At what biaxial strain in the (001) plane does the maximum atomic spin moment of Al3CoPtRu (P4mm) come to 0.383 μB, within 0.008 μB? To answer this, we ran calculations with PBEsol in VASP 6.6.1 at a sequence of settings. The calculations could only be carried out at -3, -1.5, 0, +1.5 and +3 %, so the answer has to be read from these settings.

The first run, at −3 %, gave 0.226 μB. After the first run, made at an extreme of the range, came out too low, the direction of the search was fixed, and the following run at −1.5 % produced 0.259 μB. The last two runs, joined by a straight line, point to about +4.1 %. At +3 %, the nearest setting we could use, the calculation gave 0.381 μB. This lies within the tolerance, so the search ended here after three runs.